For TiSiO4 (P-3m1), the aim is a density of 2.06 g/cm³ within 0.01 g/cm³. The pressure is varied, and each setting is calculated with rigid-ion Morse in LAMMPS 22 Jul 2025. The available settings for this search are 0, 2, 4, 6 and 8 GPa, so the answer has to be taken from these alone.

Starting at 0 GPa, we obtain 1.94 g/cm³. With the value too low, the choice of the next setting follows from the fact that pressure raises the density. Accordingly, 4 GPa is tried next, and it yields 2.01 g/cm³. From a straight line through the latest two values, the target falls at roughly 6.9 GPa. Running the nearest setting, 6 GPa, gives 2.04 g/cm³. Drawing a straight line through the two most recent points gives roughly 7.3 GPa for the target. The closest setting we can use is 8 GPa, and it yields 2.07 g/cm³. This lies within the tolerance, which completes the search.